The pressure at which Tl6SiGeF14 (Cmmm) reaches a given density

Question: at which pressure does the density of Tl6SiGeF14 (Cmmm) reach 8.17 g/cm³, within 0.05 g/cm³? Calculations with PBEsol in VASP answer it. Runs can be made only at 0, 1.5, 3, 4.5 and 6 GPa. Settings in between cannot be run.

First run: 4.5 GPa, giving 7.96 g/cm³. Because pressure raises the density and the current value is too low, the next setting to try is 6 GPa. This yields 8.15 g/cm³. That meets the tolerance, and the search stops after two runs.